The target is a lattice parameter c of 3.76 Å for La2AlRuO6 (P4/mmm), to within 0.01 Å. The setting varied is pressure, and each run uses PET-OMAD-S in UPET 0.3.1. Runs exist for 0, 4, 8, 12 and 16 GPa only.

Starting at 0 GPa yields 3.85 Å. At this point the value is too high. From physics, pressure usually shortens the lattice parameters, so 8 GPa comes next, with a result of 3.80 Å. On a straight line through the previous two results the target falls at about 14.4 GPa. Running at 16 GPa, the nearest setting, gives 3.76 Å. Here the result is close enough to 3.76 Å to fall within the tolerance, which ends the search.